Which of 11 crystals that contain germanium has a minimum direct gap of 1.89 eV, within 0.10 eV? We calculate the minimum direct gap with r2SCAN in VASP 6.6.1, one candidate at a time. All calculations start from crystal structures relaxed with PBEsol.

The mean atomic mass of the candidates is already available and is listed here.

```
candidate	structure	mean atomic mass (u)
ZrGeO3	Pnma	42.37
Sc2GeTe3Se	Imm2	89.19
Sr4GeBr4	P-43m	82.53
Ti3GeO8	P2/m	28.69
ZrHfGe2O8	I-4	45.25
Si3Ge4Sn	Amm2	61.69
Ca4GeBr4	P-43m	61.40
NaGeNO	Pca2_1	31.41
Ge7Se4S3	R3m	65.75
Si7Ge	R3m	33.65
GeSnO2	P2_1/m	55.83
```

Among crystals that contain germanium, a higher mean atomic mass usually goes with a smaller minimum direct gap, according to earlier results. This helps us decide which candidate to try next. Our first calculation is for Ge7Se4S3, with a result of 0.37 eV. We are too low, which points to a crystal with a lower mean atomic mass. With 45.25 u, ZrHfGe2O8 fits, and it gives 4.83 eV. A straight line through the last two results puts the target at a mean atomic mass of about 58.76 u. Of the candidates left, Ca4GeBr4 comes nearest (61.40 u), and it gives 0.75 eV. Joining the last two results with a straight line points to a mean atomic mass of about 56.89 u. Among the remaining crystals, GeSnO2 is closest with 55.83 u. It yields 2.23 eV. Here the search stops. If we follow the rule that guided it and take the results so far into account, the wanted crystal should have a mean atomic mass no lower than 55.83 u and no higher than 61.40 u. No untried candidate lies in that interval. Our closest result was for GeSnO2, which gave 2.23 eV.